Setting the mean nearest-neighbour distance of LaZrNO2 (Pmma) through the pressure

At which pressure does the mean nearest-neighbour distance of LaZrNO2 (Pmma) come to 2.1264 Å, within 0.0020 Å? I answered this with calculations using PBEsol in VASP. Only 0, 2.5, 5 and 10 GPa can be used as settings.

At 0 GPa, the first calculation yields 2.1432 Å. I found the value to be too high. As pressure usually brings the atoms closer together, the next setting to try was 5 GPa, and it gave 2.1267 Å. This is within the tolerance of the target, so I stopped the search here.